For AlNi (Pmmn), the mean nearest-neighbour distance should be 2.4110 Å, within 0.0020 Å. Which thickness of a film with (001) faces gives this? PET-OMat-S calculations in UPET are used to find out. Runs are possible only at 5.1, 10.2, 15.3 and 20.4 Å.

First run: 15.3 Å. Result: 2.4411 Å. This is too high. One run does not show which way to go. So a second run is made at 5.1 Å. It gives 2.4096 Å. This meets the target 2.4110 Å. No further runs are needed.